Screening crystals of space group C2/c for a target minimum direct gap

Task: among 8 crystals of space group C2/c, locate one whose minimum direct gap lies within 0.060 eV of 0.525 eV. Each candidate gets its own PBEsol calculation in SIESTA 5.4.2. Before these calculations, another method, PBE, relaxes the crystal structures.

Each candidate comes with a known mean atomic mass, as follows:

```
candidate,mean atomic mass (u)
Li2TiO3,18.3
Li2ZrO3,25.5
Pb3TeSe2,151.2
Nb2O5,38.0
Li2CO3,12.3
YTaO4,55.6
TiSi2O6,22.2
CsGaS2,66.7
```

Among crystals of space group C2/c, a higher mean atomic mass mostly goes with a smaller minimum direct gap, according to earlier results. The search uses this to pick candidates.

We start with CsGaS2 and get 2.978 eV. Too high. We pick Pb3TeSe2 with a higher mean atomic mass of 151.2 u and obtain 0.553 eV. This crystal is the one the search looks for, so it stops here.